# A target band gap among crystals that contain zinc

This search looks for a band gap of 1.34 eV, within 0.06 eV, among 12 crystals that contain zinc. Each candidate is calculated in turn with PBEsol in ABINIT. All structures had been relaxed with PBE before these calculations. We list the candidates together with their known mean atomic masses.

```
candidate,structure,mean atomic mass (u)
ZnCd2Se2S,I-4m2,80.03
Zn4PbS5,I-4m2,62.90
ZnSnO2,R3m,54.02
Zn2SeS,Ima2,60.45
ZnPb2Se2S,I-4m2,111.63
Zn2TeSe,R3m,84.33
Zn2Pb2TeSe3,Fmm2,113.71
ZnHg2S3,Imm2,93.79
Mg2ZnSe2S,I-4m2,50.67
MgZn4O5,R3m,36.58
ZnS,R3m,48.72
Zn3CdS4,P3m1,54.60
```

Previous results on crystals that contain zinc indicate that the band gap is mostly smaller where the mean atomic mass is higher. The search relies on this trend.

Our first candidate, Zn2TeSe, yields 0.41 eV. Since the value is below the target, we try ZnS, with a lower mean atomic mass of 48.72 u. This gives 1.89 eV. We draw a straight line through the last two results. It places the target near a mean atomic mass of 61.95 u. The nearest remaining candidate, Zn4PbS5 at 62.90 u, gives 1.22 eV. The last two results define a straight line. It meets the target at a mean atomic mass of roughly 60.36 u. We take Zn2SeS (60.45 u), the nearest candidate left, and obtain 1.30 eV. This crystal is therefore the one sought, and the search ends.